The question was at which biaxial strain in the (001) plane the band gap of ZrHf3O8 (Amm2) reaches 4.46 eV, within 0.02 eV. We answered it with PBE calculations in GPAW. Runs were only possible at -0.8, 0, +0.8 and +1.6 %.

A first run was made at 0 % and gave 4.39 eV. Because the value was too low and one run gave no direction, we made a second run at +1.6 %. It came out at 4.09 eV. This moved away from the target. We went to the other side, to −0.8 %, and got 4.45 eV. This was within the tolerance, so the search ended after three runs.